### The strain normal to the plane of NaI (rock salt) as a function of the biaxial strain in the (111) plane

This search aims to find the biaxial strain in the (111) plane at which NaI (rock salt) attains a strain normal to the plane of 0.46 %, to within 0.09 %, using AM05 calculations in VASP. Runs were possible at -1, -0.5, +0.5 and +1 % and at no other settings, which limits the question to these points.

At -1 %, the initial run gives 0.87 %. The value so far was too high. Because a crystal that is stretched in a plane usually gets thinner across it, the next run used -0.5 %, which gave 0.43 %. That is close enough to the target of 0.46 %, and the search is complete after two runs.